### Screening of crystals that contain indium for a given Young's modulus

Among 14 crystals that contain indium, one with a Young's modulus of 72 GPa (tolerance 4 GPa) is sought. Candidates are calculated one by one using PET-OMAD-S in UPET 0.3.1.

The volume per atom of each candidate is known from earlier calculations and is listed below.

```
candidate,structure,volume per atom (Å³)
Al2GaInP4,R3m,21.55
AlIn2As2N,I-4m2,21.69
ZnIn2Te4,I-4,32.63
Al3InP4,I-42m,21.55
In3AgAu2,R3m,22.43
Sc3Al2InN6,P1,10.50
CsInSe2,I4/mcm,32.19
ScAl2In,P4/mmm,18.53
AlInSe3,R-3,22.80
GaInAs2,R3m,25.52
AlInTe3,R-3,29.09
Na3Sc2InS6,C2/m,20.08
TiInAg2,Heusler,17.50
Al2In4AsP5,Pm,24.02
```

Among crystals that contain indium, a larger volume per atom has mostly gone with a lower Young's modulus in earlier results, and the search uses this to choose the next candidate.

1. First candidate: AlInTe3. Calculated Young's modulus: 34 GPa.
2. Below target. The next candidate, GaInAs2, has a smaller volume per atom of 25.52 Å³ and returns 74 GPa.

This crystal meets the target, and no further candidates need to be checked.